Calculations with PBEsol in the unnamed plane-wave code are used to find the biaxial strain in the (001) plane at which K2BrCl (P4/mmm) has a density of 2.48 g/cm³, to within 0.01 g/cm³. The choice is limited to -1, 0, +1 and +2 %, because runs were possible only at these settings.

Starting at 0 % gives a value of 2.44 g/cm³.

Up to this point the value was too low. It is known that stretching a crystal usually lowers its density, so the search moved to -1 % and obtained 2.48 g/cm³.

This meets the target within the tolerance, which ended the search.